For Zn2Cd2TeSe3 (Cm), the thickness of a film with (010) faces that brings the minimum direct gap to 1.636 eV within 0.050 eV was sought through calculations with PBE+D3 in CP2K. The structures used had been relaxed beforehand with PBEsol. Results can be obtained at 4.2, 6.3, 8.4 and 10.5 Å, and at no other settings.

The search was begun at 6.3 Å, where 1.865 eV was obtained. As the value was too high and the direction of change was not yet known, a second run was made at 4.2 Å. It gave 2.462 eV. Reversing the direction, a run was made at 8.4 Å, which yielded 1.665 eV. This lies within the tolerance, and the search was ended after three runs.